Among 9 crystals of space group R-3, one with a maximum atomic spin moment of 2.58 μB is sought. The tolerance is 0.04 μB. Candidates are calculated one after another with LDA in CP2K 2026.2. The table shows the volume per atom for each candidate. These values were obtained in earlier calculations.

| candidate | volume per atom (Å³) |
|---|---|
| NaLa2FeO6 | 11.675 |
| CrGeTe3 | 26.607 |
| CuSnO3 | 10.916 |
| CrSnTe3 | 28.152 |
| Cr2Se3 | 17.913 |
| NaY2FeO6 | 10.976 |
| Cr2S3 | 15.104 |
| CrSiTe3 | 26.266 |
| NaSc2FeO6 | 10.928 |

The choice of candidates is guided by earlier results. For crystals of space group R-3, those with a larger volume per atom mostly have a larger maximum atomic spin moment.

Candidate 1 is CrSiTe3, with a maximum atomic spin moment of 3.42 μB. This result is too high. A crystal with a smaller volume per atom is therefore next. This is Cr2Se3, with a volume per atom of 17.913 Å³. It gives 2.84 μB. A linear estimate from the last two results gives a volume per atom of about 14.169 Å³. The closest remaining candidate is Cr2S3, with 15.104 Å³. Its result is 2.60 μB. The tolerance is met. The search ends after three runs.